Task: find the biaxial strain in the (0001) plane at which AlCuC2O6 (R-3) has a band gap of 3.18 eV ± 0.01 eV, using HSE03 in the unnamed code. The calculations use structures relaxed previously with PBEsol. No setting other than -1.5, -0.75, 0, +0.75 and +1.5 % can be run.

At 0 %, the first result is 3.15 eV. Since one run cannot tell which way raises the value, the next run is at +0.75 %, giving 3.18 eV. That meets the target 3.18 eV within the tolerance. Search complete after two runs.